We want to find the biaxial strain in the (001) plane at which HfTi3Si4 (Pm) has a mean nearest-neighbour distance of 2.466 Å, allowing 0.003 Å either way. Each run is a calculation with PBEsol in GPAW. Runs are available at -2, -1, 0, +1 and +2 % and at no other settings.

Our starting point is 0 %, which gives 2.496 Å.

The value so far is too high. We know that stretching a crystal usually moves its atoms apart, so the next setting to try is −1 %. It gives 2.480 Å.

Drawing a straight line through the last two results, we expect the target near −1.9 %. We run at −2 %, the closest setting we can use, and get 2.464 Å.

We are now close enough to the target of 2.466 Å, and the search is complete after three runs.